# The lattice parameter a of Si7Ge2C5 (R3m) as a function of pressure

For Si7Ge2C5 (R3m), we seek the pressure that brings the lattice parameter a to 3.001 Å, allowing a deviation of 0.001 Å. The values come from unnamed-code calculations with r2SCAN+rVV10. Calculations are available at 0, 1, 2 and 4 GPa and at no other settings.

The search opens with a run at 0 GPa, which gives 3.026 Å. It is known that pressure usually shortens the lattice parameters. Given a value that is too high, the search turns to 1 GPa, where the result is 3.019 Å. A straight line through the last two runs reaches the target at about 3.6 GPa. The nearest available setting is 4 GPa, which gives 3.001 Å. The target of 3.001 Å is thereby met within the tolerance, after three runs in all.

Gathered here, in the order of their execution, are all the runs described in this section.

\begin{tabular}{lr}
\hline
pressure (GPa) & a (Å) \\
\hline
0 & 3.026 \\
1 & 3.019 \\
4 & 3.001 \\
\hline
\end{tabular}